The question is which of 9 crystals with the cubic Laves structure has a formation energy of -0.23 eV/atom, within 0.02 eV/atom. Candidates were calculated one after another with LDA using VASP. The candidates are listed below together with their known mean atomic mass.

| candidate | mean atomic mass (u) |
|---|---|
| Li2Y | 34 |
| YNi2 | 69 |
| CaLi2 | 18 |
| YPt2 | 160 |
| MgAg2 | 80 |
| NbCo2 | 70 |
| YAg2 | 102 |
| MgCu2 | 50 |
| Li2Mg | 13 |

Among crystals with the cubic Laves structure, a higher mean atomic mass has been found in earlier results to go mostly with a lower formation energy, and the choice of candidates was guided accordingly.

The calculation for MgAg2, taken first, gave -0.11 eV/atom. A crystal with a higher mean atomic mass was needed after this high value, and YAg2, at 102 u, was calculated, giving -0.22 eV/atom. The search was accordingly concluded, this crystal being the one that was looked for.